This record addresses the following question: at which biaxial strain in its plane does the film height of NbWS4 (single layer) reach 3.113 Å, within 0.004 Å? The answer is determined by calculations with AM05 in SIESTA. The search is restricted to the computed settings, namely 0, +1.2, +2.4 and +3.6 %.

At 0 %, the initial calculation yields 3.143 Å.

A value that is too high at the outermost setting leaves only one direction open. This was the outcome of the first run, and the search continued with +2.4 %, which gave 3.084 Å.

A straight line through the last two runs reaches the target at about +1.2 %. The nearest available setting is +1.2 %, which gives 3.113 Å.

This is within the tolerance, and the search ends here.

The table below summarises the runs described above, listed in the sequence in which they were made.

| strain (%) | height (Å) |
|---|---|
| 0 | 3.143 |
| 2.4 | 3.084 |
| 1.2 | 3.113 |